For Ge (diamond), the question was which share of Ge replaced by C would bring the transverse speed of sound to 3.1 km/s, within 0.2 km/s. Runs with r2SCAN in the unnamed plane-wave code were made to settle it. Calculations were limited to the settings 0, 25, 50, 87.5 and 100 %.

The search started with a run at 50 %, which gave 5.2 km/s. Too high, but one run alone did not reveal which way to move. A run at 87.5 % followed and gave 8.5 km/s. From the last two runs, a linear estimate put the target at about 26 %. The nearest setting we could use was 25 %. It gave 3.7 km/s. The direction was right, though the step was too small. A run at 0 %, further along, gave 3.2 km/s. The value was within the tolerance of the target, which ended the search.

The table below lists every run described above, in the order in which it was carried out.

| share replaced (%) | transverse speed of sound (km/s) |
|---|---|
| 50 | 5.2 |
| 87.5 | 8.5 |
| 25 | 3.7 |
| 0 | 3.2 |